This page records a search for the biaxial strain in its plane at which the density of states near the Fermi level of TaTeS (single layer) comes to 0.88 states/eV per atom, with a tolerance of 0.01 states/eV per atom. All runs use PBE in CP2K. The runs are restricted to 0, +1, +2 and +4 %. No other settings can be used.

The search begins with a run at 0 %, giving 0.77 states/eV per atom. With the first run at the end of the available range and its result too low, the search can only move one way. Next is +2 %, which gives 0.80 states/eV per atom. Since the last step fell short of the target while moving the right way, we continue to +4 %. The result is 0.88 states/eV per atom. That is close enough to the target of 0.88 states/eV per atom, and the search stops after three runs.